**Crystals that contain zinc: finding a match for a target transverse speed of sound**

Out of 9 crystals that contain zinc, which one has a transverse speed of sound of 2.60 km/s, within 0.04 km/s? We calculate transverse speed of sound one candidate at a time with Stillinger-Weber in LAMMPS.

For each candidate, the volume per atom is already known from earlier calculations, as shown in the table.

| candidate | volume per atom (Å³) |
|---|---|
| ZnTe (zinc blende) | 28.39 |
| Zn5CdTe3Se3 (Cm) | 26.38 |
| ZnHg3Te2Se2 (Pm) | 29.29 |
| Zn4TeSe2S (Pm) | 23.57 |
| Zn3Hg2Se4S (R3m) | 24.26 |
| ZnCd3Te4 (P-43m) | 32.52 |
| Zn4CdTe2Se2S (Cm) | 25.38 |
| ZnCd3TeS3 (R3m) | 25.64 |
| ZnHg2Te3 (Cc) | 31.82 |

Earlier results for crystals that contain zinc show that those with a larger volume per atom mostly have a lower transverse speed of sound. We can use that to guide the choice.

Our first calculation is for ZnHg3Te2Se2, and it gives 1.49 km/s.

This is too low. A crystal with a smaller volume per atom is next. This is Zn4TeSe2S, with a volume per atom of 23.57 Å³. It gives 2.59 km/s.

This one meets the target of 2.60 km/s within the tolerance, which makes it the crystal we were after.